## Screening crystals that contain cadmium by volume per atom

We look for a crystal among 13 crystals that contain cadmium with a volume per atom of 23.07 Å³, to within 0.90 Å³. Each candidate is calculated separately, using PBE in VASP. The following table gives the known mean atomic mass of each candidate.

```json
[
  {"candidate": "MgCd2SO2 (P4mm)", "mean atomic mass (u)": 52},
  {"candidate": "Cd3S (Cu3Au type)", "mean atomic mass (u)": 92},
  {"candidate": "GaCd (CsCl type)", "mean atomic mass (u)": 91},
  {"candidate": "Cd3Te2Se (I-4m2)", "mean atomic mass (u)": 112},
  {"candidate": "Li2Cd (Fd-3m)", "mean atomic mass (u)": 42},
  {"candidate": "MgCd2SeS2 (P-6m2)", "mean atomic mass (u)": 65},
  {"candidate": "CdAu2 (cubic Laves)", "mean atomic mass (u)": 169},
  {"candidate": "MgCd3Te4 (I-42m)", "mean atomic mass (u)": 109},
  {"candidate": "Sr3Cd (Cu3Au type)", "mean atomic mass (u)": 94},
  {"candidate": "Ba3MgCd (Pm-3m)", "mean atomic mass (u)": 110},
  {"candidate": "MnCd2 (fluorite)", "mean atomic mass (u)": 93},
  {"candidate": "CdBiO4 (F-43m)", "mean atomic mass (u)": 64},
  {"candidate": "Be3CdTe4 (Pm-3m)", "mean atomic mass (u)": 81}
]
```

In earlier results for crystals that contain cadmium, the volume per atom has mostly been larger where the mean atomic mass is higher, so the mean atomic mass serves as a guide for picking candidates.

1. The first candidate is Sr3Cd, and its volume per atom comes out as 42.75 Å³.
2. The result is above the target. We move to a crystal with a lower mean atomic mass, Li2Cd at 42 u, and obtain 21.31 Å³.
3. Fitting a straight line to the last two results places the target at a mean atomic mass of about 46 u. MgCd2SO2, at 52 u, is the closest of those left, and its result is 19.17 Å³.
4. The result for MgCd2SO2 moved away from the target, against the rule of thumb, so the mean atomic mass is not all that counts. The search goes on. Since the value is too low, we pick CdBiO4, whose mean atomic mass is higher at 64 u. The calculation gives 12.65 Å³.
5. With CdBiO4, the value moved away from the target instead of toward it. The mean atomic mass alone does not decide the outcome, and we continue. Since the value is too low, we pick Cd3S, whose mean atomic mass is higher at 92 u. The calculation gives 22.19 Å³.

This crystal therefore meets the target of 23.07 Å³, and the search is complete after five runs.